Finding the pressure that gives Zr5TaC4 (P3m1) a chosen lattice parameter a

The aim was to find the pressure that brings the lattice parameter a of Zr5TaC4 (P3m1) to 3.268 Å, within 0.002 Å. I calculated it with r2SCAN in VASP 6.6.1. My runs can be set up at 0, 1.5, 3 and 4.5 GPa and nowhere else.

I started at 0 GPa, which gives 3.300 Å.

So far the value is too high. Since pressure usually shortens the lattice parameters, I moved to 3 GPa, which gives 3.279 Å.

The linear estimate from the last two runs is about 4.6 GPa. I used 4.5 GPa, the nearest setting available, and it gives 3.269 Å.

I accepted this value, since it lies within the tolerance, and made no further runs.